At which pressure does the basal-plane phonon-limited resistivity at 300 K of NbB2 (P6/mmm) reach 9.27 μΩ cm, within 0.07 μΩ cm? This is answered with r2SCAN calculations in the unnamed code. The available settings are limited to 0, 2, 4 and 6 GPa.

First run, at 6 GPa: 8.82 μΩ cm. The first run used the setting at one end of the range, and its value came out too low. That leaves only the settings on one side, so 4 GPa is tried next. It gives 9.14 μΩ cm. Right direction, too short a step. The next run, at 0 GPa, gives 9.85 μΩ cm. The target lies between the results at 0 GPa and 4 GPa. Next run at 2 GPa, between the two: 9.48 μΩ cm. No setting meets the tolerance. The target 9.27 μΩ cm lies between the results of the neighbouring settings 2 GPa and 4 GPa, but neither is close enough. The closest is 4 GPa, at 9.14 μΩ cm. Linear interpolation between the two reaches the target at about 3.2 GPa.